Determination of the pressure at which KAgBr2 (P-3m1) attains a target lattice parameter a

The aim was to find the pressure for which the lattice parameter a of KAgBr2 (P-3m1) equals 4.2184 Å to within 0.0090 Å. To this end, r2SCAN calculations were run with VASP 6.6.1. Only the settings 0, 1, 2 and 3 GPa can be used for the runs.

A first calculation was made at 1 GPa, yielding 4.2395 Å. A value that is too high has been obtained up to this point. Since pressure usually shortens the lattice parameters, the setting 2 GPa is selected next, and the result is 4.1941 Å. Between 1 GPa and 2 GPa, which are neighbours among the available settings, the target of 4.2184 Å is passed, but neither of their results falls within the tolerance. The result closest to the target is that of 1 GPa, with 4.2395 Å. By a straight line between the two results, the target would be reached at about 1.5 GPa.